Task: among 12 crystals that contain germanium, find one with a volume per atom of 19.6 Å³, within 0.5 Å³. Method: PET-OMAD-S. Program: UPET 0.3.1. One candidate per run.

The mean atomic mass is already known for each candidate:

```
candidate	structure	mean atomic mass (u)
ScInGeSe4	I-4m2	78.33
Si2Ge3Sn	Imm2	65.46
SiGe2Sb4	P2_1/m	94.34
Ge3SnTe4	Cm	105.88
Ge11Pb	P3m1	83.84
YRu2Ge2	I4/mmm	87.26
Si4GeSn2C	Cm	54.30
MgGeN2	P2_1/c	31.24
TaSi5Ge3C3	P3m1	47.94
SiGeSn	Cm	73.14
ZrHfTi2Si4Ge4	C222	64.03
SiGe4	C2/m	63.72
```

Earlier results for crystals that contain germanium show a trend. Those with a higher mean atomic mass mostly have a larger volume per atom. This guides the choice of candidates.

MgGeN2 is calculated first. The volume per atom is 12.4 Å³. This is too low. The next choice is SiGe4, whose mean atomic mass is higher, at 63.72 u. It gives 22.1 Å³. A straight line through the last two results puts the target at a mean atomic mass of about 55.35 u. Closest among those left is Si4GeSn2C (54.30 u), which gives 20.6 Å³. A straight line through the last two results puts the target at a mean atomic mass of about 48.02 u. Of the candidates left, TaSi5Ge3C3 comes nearest with 47.94 u, and it gives 15.5 Å³. Status after four runs: no crystal found. The wanted mean atomic mass lies between 47.94 u and 54.30 u, according to the data and the search rule. No candidate left to try has a mean atomic mass in this window. The closest result came from Si4GeSn2C (20.6 Å³).